## Which pressure gives Cu2O (Pn-3m) the wanted mean nearest-neighbour distance

For Cu2O (Pn-3m), we look for the pressure at which the mean nearest-neighbour distance equals 1.8459 Å to within 0.0020 Å. Each run uses PBE in GPAW. Only the settings 0, 2.5, 5 and 7.5 GPa can be computed, and the search is restricted to them.

The search begins at 0 GPa, which gives 1.8713 Å. The current result is too high, and pressure usually brings the atoms closer together. The search accordingly continues with 5 GPa and obtains 1.8463 Å. With this, the target is met and the search is complete.